The maximum zone-centre phonon frequency without LO shift of crystals of two elements compared with a target value

Sought: a crystal among 13 crystals of two elements whose maximum zone-centre phonon frequency without LO shift is 114.2 cm⁻¹, within 20.0 cm⁻¹. The maximum zone-centre phonon frequency without LO shift is obtained with PBE+rVV10L in VASP, for one candidate at a time.

Earlier calculations provide the mean nearest-neighbour distance of every candidate. The values are shown below.

| candidate | mean nearest-neighbour distance (Å) |
|---|---|
| LaZn (CsCl type) | 3.2359 |
| Mg2Ge (antifluorite) | 2.7761 |
| SiGe (zinc blende) | 2.4247 |
| WO3 (ReO3 type) | 1.9140 |
| AlCu (P4/mmm) | 2.6176 |
| La3Pb (Cu3Au type) | 3.5743 |
| CoSi2 (fluorite) | 2.3157 |
| ZnNi (CsCl type) | 2.4950 |
| HfN (rock salt) | 2.2627 |
| LiRh (WC type) | 2.6533 |
| Si5Sn (P3m1) | 2.3952 |
| TiAl (P4/mmm) | 2.8183 |
| YB2 (P6/mmm) | 2.1673 |

For crystals of two elements, earlier results indicate that the maximum zone-centre phonon frequency without LO shift mostly falls as the mean nearest-neighbour distance rises. Candidates were therefore chosen on this basis.

The first candidate is WO3, and its maximum zone-centre phonon frequency without LO shift comes out as 569.2 cm⁻¹.

A crystal with a larger mean nearest-neighbour distance is required, as the last value is too high. LaZn, whose mean nearest-neighbour distance is 3.2359 Å, yields 117.9 cm⁻¹.

The target of 114.2 cm⁻¹ is matched within the tolerance by this crystal, and the search was closed after two runs.